At which thickness of a film with (11-20) faces the band gap of MgZn3Se2S2 (P3m1) comes to 3.24 eV, within 0.04 eV, is settled here by calculations with PBEsol+D3 in SIESTA 5.4.2. Relaxed structures were taken from a prior step with PBE. Within this work, runs are possible at 4, 6, 8 and 10 Å and at no other settings.

The first run, at 8 Å, gives 2.56 eV. This is too low, and a single run does not show which way to go, so a second run is made at 6 Å. It gives 2.69 eV. The direction was right but the step too small, so the run continues further at 4 Å, which yields 3.26 eV. Since this result is close enough to the target of 3.24 eV, the search ends.